## Selecting from crystals of space group I4_1/a by density

LDA calculations in VASP, one candidate at a time, are used to find which of 11 crystals of space group I4_1/a has a density of 6.158 g/cm³ to within 0.200 g/cm³.

The mean atomic mass is already known for every candidate:

```
candidate,mean atomic mass (u)
AgTcO4,45
SiGeS4,38
SrAu2O4,78
NaIO4,36
CaWO4,48
HfTiO4,48
CdCu2O4,43
SrAu2S4,87
CaMoO4,33
SrAu2Se4,114
ZrHfO4,56
```

Earlier results for crystals of space group I4_1/a show that those with a higher mean atomic mass mostly have a higher density. This guides the choice of the next candidate. First candidate: HfTiO4, density 7.899 g/cm³. The result is too high. Moving to a lower mean atomic mass, CaMoO4 at 33 u gives 4.537 g/cm³. From the last two results on a straight line, the target lies at about 40 u in mean atomic mass. The run on SiGeS4 (38 u) gives 3.104 g/cm³. The result for SiGeS4 moved away from the target, against the rule of thumb. Mean atomic mass is not all that counts. The search continues. To bring the value up, AgTcO4 is chosen for its higher mean atomic mass (45 u). Result: 6.128 g/cm³. This crystal is the one that was looked for, and the search ends.